Matching a wanted minimum direct gap within a set of crystals of two elements

Among 11 crystals of two elements, a crystal with a minimum direct gap of 2.36 eV, within 0.20 eV, is sought. The candidates are calculated individually with revTPSS in VASP. All calculations start from geometries previously relaxed with r2SCAN.

The table below gives the known mean atomic mass for every candidate.

```
candidate        mean atomic mass (u)
BeF2 (P3_121)                   15.67
CdSe (wurtzite)                 95.69
PbS (rock salt)                119.63
SiGe7 (P-4m2)                   67.06
V2O5 (Pmmn)                     25.98
PbF2 (Pnma)                     81.73
MgTe2 (Pa-3)                    93.17
CdF2 (fluorite)                 50.14
Sc2Se3 (R-3c)                   65.37
SiC (R3m)                       20.05
Y2O3 (P4_2/mcm)                 45.16
```

In earlier results for crystals of two elements, the mean atomic mass and the minimum direct gap mostly move in opposite directions, so that a higher mean atomic mass tends to accompany a smaller minimum direct gap. This informs the choice of candidate.

PbS is calculated first. Its minimum direct gap is 0.42 eV. The last value being too low, MgTe2 follows, with a lower mean atomic mass of 93.17 u. It returns 1.26 eV. A straight line through the last two results puts the target at a mean atomic mass of about 58.52 u. Of the remaining candidates, Sc2Se3 comes closest (65.37 u), and it gives 1.33 eV. Since the value falls short of the target, the next candidate has a lower mean atomic mass. This is CdF2 (50.14 u), which yields 3.67 eV. Result: no crystal found. Judging by the results so far and the rule that guided the search, the mean atomic mass of the sought crystal is expected to lie between 50.14 u and 65.37 u. No untried candidate lies in this interval. The closest result was 1.33 eV, for Sc2Se3.